# Searching crystals that contain sodium for a given formation energy

This search runs through 13 crystals that contain sodium one by one. It stops at a formation energy of -0.53 eV/atom, within 0.09 eV/atom. All calculations use MACE-MPA-0 in MACE. Each candidate has a volume per atom from earlier calculations. These are listed below.

| candidate | structure | volume per atom (Å³) |
|---|---|---|
| NaLaSn2O6 | C2/m | 17.9 |
| NaGaGe2O6 | C2/c | 12.0 |
| Na6IClO2 | P4/mmm | 20.7 |
| Na2SnBi5 | I4/mmm | 30.1 |
| Na2O | Pnma | 13.8 |
| Na10In2Se7S | Pm | 26.8 |
| NaInS2 | R-3m | 21.5 |
| Na2TiO3 | C2/c | 11.4 |
| Na3TlTe3 | Pm-3m | 36.5 |
| NaBiS2 | Fdd2 | 24.5 |
| NaNdO2 | I4_1/amd | 15.9 |
| NaLiCdSiO4 | Pmm2 | 11.2 |
| Na3P | ReO3 type | 41.0 |

The choice is guided by earlier results for crystals that contain sodium. There, a larger volume per atom usually means a higher formation energy.

The search starts with NaNdO2. The result is -2.79 eV/atom.

This undershoots. The search turns to Na3P, whose volume per atom is larger at 41.0 Å³. The result is -0.24 eV/atom.

A straight line through the last two results points to a volume per atom of roughly 38.1 Å³. Among those left, Na3TlTe3 is nearest with 36.5 Å³. Its result is -0.58 eV/atom.

This is the crystal sought. The search ends.